At which strain along [0001] under uniaxial stress does the effective hole mass of Mg4SiSnO8 (P3m1) come to 3.24 mₑ, within 0.01 mₑ? This was determined from revTPSS calculations in VASP. Only the settings 0, +0.5, +1 and +1.5 % are accessible in the present set of runs.

Starting from 0 %, we obtain 3.19 mₑ. +0.5 % was tried next, because the first run, made at the end of the range of settings, gave a value that was too low and left candidates on one side only. It gave 3.24 mₑ. Since this result is within the tolerance, no further runs were needed. In total, the search took two runs.